Which of 10 crystals of space group R3m has a formation energy of -0.93 eV/atom, within 0.07 eV/atom? To find out, the formation energy is calculated with PBEsol in VASP 6.6.1, one candidate at a time.

The following table gives the known mean atomic mass for every candidate.

```
candidate	mean atomic mass (u)
TiCuW2	119.8
Ga4In4Bi3SbAs4	111.7
Ni2PtRu2Si10	53.0
Si3Sn2C3	44.7
Be3Hg2SeS4	63.5
YSc4In2N7	42.6
AgTe3	122.7
MgScGa3CdO8	37.1
Mg3Zn4HgS8	49.5
Zn3BeCd3Se7	78.2
```

Among crystals of space group R3m, the mean atomic mass and the formation energy tend to rise together in earlier results, so a higher mean atomic mass points to a higher formation energy. This helps decide where to look.

The search starts with Be3Hg2SeS4, which gives -0.54 eV/atom. That is too high, so the next candidate should have a lower mean atomic mass: Mg3Zn4HgS8, with 49.5 u. It gives -0.94 eV/atom. With that, the target of -0.93 eV/atom is met within the tolerance, and the search has found its crystal after two runs.